Dependence of the density of GeBi2Sb2I2 (R-3m) on biaxial strain in the (0001) plane

To locate the biaxial strain in the (0001) plane that brings the density of GeBi2Sb2I2 (R-3m) to 7.19 g/cm³ (tolerance 0.01 g/cm³), we carried out a series of rev-vdW-DF2 calculations with VASP. Calculations are available only at the following settings: -2.4, -1.6, -0.8 and 0 %.

The first setting, 0 %, gives a value of 6.99 g/cm³. Because stretching a crystal usually lowers its density, a value that is too low indicates on which side the target lies. The next run was therefore made at −0.8 % and yielded 7.05 g/cm³. A linear estimate from the last two results places the target near −2.67 %. At the closest available setting, −2.4 %, we obtain 7.19 g/cm³. The result is within the tolerance, so no further runs were required.

For reference, all calculations are collected below in the sequence in which they were carried out.

```
strain (%)  density (g/cm³)
0                      6.99
−0.8                   7.05
−2.4                   7.19
```